### A search among crystals that contain gallium for a given volume per atom

Among 15 crystals that contain gallium, a crystal is sought whose volume per atom lies within 0.50 Å³ of 22.43 Å³. The volume per atom is obtained candidate by candidate from PBEsol calculations in VASP. For all candidates the mean atomic mass is available in advance. The values are as follows.

| candidate | structure | mean atomic mass (u) |
|---|---|---|
| GaAs | P6_3/mmc | 72 |
| GaS | P6_3/mmc | 51 |
| Ga2InN3 | Cmmm | 49 |
| Ga2SbAs | Ima2 | 84 |
| Ga8N7 | P1 | 44 |
| GaO | P6_3/mmc | 43 |
| Ga8Sb5P3 | I-4m2 | 79 |
| GaAs | WC type | 72 |
| GaInN2 | P3m1 | 53 |
| Ga3AlAs4 | P-43m | 67 |
| Ga2AsP | R3m | 61 |
| ScGa3 | Cu3Au type | 64 |
| Ga2SbP3 | P-6m2 | 59 |
| GaO | P4_2/mnm | 43 |
| Ga2O3 | C2/m | 37 |

Among crystals that contain gallium, earlier results indicate that a higher mean atomic mass mostly goes with a larger volume per atom. The selection of candidates is guided accordingly.

The search started from Ga2AsP, for which the calculated volume per atom is 21.56 Å³. Because the result is too low, a candidate with a higher mean atomic mass followed, namely ScGa3 with 64 u. The calculated value is 16.62 Å³. The result for ScGa3 did not follow the rule of thumb and moved away from the target. The mean atomic mass is therefore not the sole determinant, and the search continues. As the value is too low, the search moved to a higher mean atomic mass, taking Ga8Sb5P3 (79 u). The outcome was 25.16 Å³. As the value is too high, the search moved to a lower mean atomic mass, taking GaAs (P6_3/mmc) (72 u). The outcome was 22.28 Å³. The result matches the target of 22.43 Å³, so this is the crystal that was looked for.